### Adjusting strain along [001] under uniaxial stress to reach a target uniaxial stress in PtIrWMo (Pmm2)

For PtIrWMo (Pmm2), the strain along [001] under uniaxial stress is sought at which the uniaxial stress equals -4.89 GPa to within 0.90 GPa. The uniaxial stress is calculated with PBE using CP2K 2026.2. The accessible settings are limited to -2, -1, +1 and +2 %, and the answer is therefore confined to these values.

The series began at +2 %, with a result of 8.72 GPa. Given that more stretching needs more tensile stress, a value that is too high indicates on which side the next setting should lie. Accordingly, -1 % was chosen and gave -4.93 GPa. The result agrees with the target of -4.89 GPa within the tolerance, so no further runs are needed. The search took two runs. Interpolating between the runs, exactly -4.89 GPa would be reached at about -0.99 %.